# Band gap of BN (wurtzite) as a function of biaxial strain in the (0001) plane

At which biaxial strain in the (0001) plane does the band gap of BN (wurtzite) reach 5.46 eV, within 0.01 eV? Calculations with PBE in Quantum ESPRESSO answer this. We can run at 0, +1, +2 and +3 %. No other settings are possible.

The search begins with a run at 0 %, which gives 5.28 eV. The first run sat at the edge of the available settings. Its value came out too low. All remaining candidates lie on one side, and +1 % is next. It yields 5.35 eV.

By a linear estimate, the target lies at about +2.6 %. The next run is at +3 %, the nearest available setting. It yields 5.46 eV. The tolerance is met, so the search ends. It took three runs in total.